At which strain along [010] under uniaxial stress does the volume per atom of Mo2TeSe2S (Pm) reach 20.164 Å³, within 0.020 Å³? This is determined by calculations with PET-OMat-S+D3(BJ) in UPET 0.3.1. No settings other than -3, -2, -1 and 0 % were considered in the calculations.

At −3 %, the first run yields 19.929 Å³.

The next run used −2 %, which gave 20.043 Å³. This setting was chosen on the side indicated by physics, since stretching a crystal usually gives it more volume and the preceding value was too low.

A linear estimate through the last two results gives about −0.9 %. The closest available setting, −1 %, is used next and yields 20.156 Å³.

The deviation from the target is within the tolerance. The search was therefore closed.